Using PET-OMat-S+D3(BJ) in UPET, I compute the transverse speed of sound of one candidate after another among 9 crystals that contain nitrogen until one is at 4.69 km/s to within 0.10 km/s. The volume per atom for every candidate is known from previous runs. Here they are:

| candidate | structure | volume per atom (Å³) |
|---|---|---|
| ScAlInN3 | C2/m | 10.69 |
| YScAlInN4 | P2/m | 11.58 |
| Sc6AlInN8 | Pmmm | 11.09 |
| Y2Sc3In2N7 | R3m | 12.53 |
| Ge3N4 | I-43d | 11.43 |
| YScGa2N4 | I-4 | 13.65 |
| Si5GeN8 | I-4 | 9.88 |
| Sc5GaInN7 | Cm | 11.22 |
| Hf3Si3N8 | Imm2 | 11.29 |

Among crystals that contain nitrogen, a larger volume per atom has mostly gone with a lower transverse speed of sound in earlier results, so I let that guide the choice. First run: Y2Sc3In2N7, with a transverse speed of sound of 4.25 km/s. That falls short, so I went to a smaller volume per atom with Ge3N4 (11.43 Å³): 4.12 km/s. With Ge3N4 the result got further from the target, so the volume per atom alone does not decide it. To bring the value up I chose ScAlInN3, whose volume per atom of 10.69 Å³ is smaller. Its result is 4.66 km/s. That matches 4.69 km/s within tolerance, so I have my crystal.